# Determination of the biaxial strain in the (100) plane at which AlCu (C2/m) attains a target in-plane stress

The aim was to find the biaxial strain in the (100) plane at which the in-plane stress of AlCu (C2/m) reached 2.59 GPa within 0.50 GPa. This was determined from PBE calculations in VASP. The grid of settings comprised -2.4, -1.2, +1.2 and +2.4 % only.

The search began at +2.4 %, where the value was 4.81 GPa. Because more stretching needs more tensile stress, and the result up to that point was too high, +1.2 % was chosen next. It gave 2.46 GPa. The result met the target of 2.59 GPa within the tolerance, so no further runs were made. Between the runs, interpolation gave about +1.27 % as the setting for exactly 2.59 GPa.